At what biaxial strain in the (110) plane does the volume per atom of YBi2ClO4 (P4/mmm) come to 16.562 Å³, within 0.030 Å³? Calculations with PET-OMat-S+D3(BJ) in UPET 0.3.1 will settle this. The calculations are limited to a fixed set of settings, namely 0, +0.75, +1.5 and +2.25 %, and no values in between are available.

The first calculation is done at +0.75 %. It gives 16.764 Å³.

The value so far is too high. Since stretching a crystal usually gives it more volume, the next setting should lie on the side this indicates, and so we take 0 %, which gives 16.568 Å³. With this the target of 16.562 Å³ is reached within the tolerance, and the search ends after two runs.